# Screening crystals of space group P2_1/c for a specified minimum optical phonon frequency

Which of 11 crystals of space group P2_1/c has a minimum optical phonon frequency of 53.1 cm⁻¹, within 4.0 cm⁻¹? The minimum optical phonon frequency is calculated with PET-OMAD-S in UPET, one candidate at a time. Earlier calculations give the bulk modulus for each candidate, as follows.

| candidate | bulk modulus (GPa) |
|---|---|
| FeAsS | 149.1 |
| CdP4 | 60.8 |
| PdPtTe4 | 89.1 |
| CaMgTe4 | 35.3 |
| OsAsS | 168.5 |
| Ca2ZrSnS6 | 66.2 |
| MgBeTe4 | 50.4 |
| Pt5S4 | 164.6 |
| MgBeS4 | 76.6 |
| MgBeSe4 | 64.8 |
| HfSe2 | 59.5 |

Within crystals of space group P2_1/c, earlier results show bulk modulus and minimum optical phonon frequency mostly rising together, a higher bulk modulus with a higher minimum optical phonon frequency. This guides the search.

FeAsS is calculated first and gives 139.7 cm⁻¹. This is too high, so the next candidate has a lower bulk modulus: MgBeTe4, with 50.4 GPa. It gives 54.6 cm⁻¹. The result is within the tolerance. This crystal is the one sought, found after two runs.